The aim is to find the strain along [001] under uniaxial stress at which the uniaxial stress of NaH4C3N3O4 (P-1) comes to 1.7 GPa, within 0.2 GPa, using PET-MAD-S 1.6+D3(BJ) calculations in UPET. Calculations can be carried out only at the following settings: -2, -1, +1 and +2 %.

The first run, at −1 %, gives −0.8 GPa. So far the result is too low, and more stretching needs more tensile stress. This points to +2 % as the next setting, which yields 1.6 GPa. The search is complete, since this value is within the tolerance.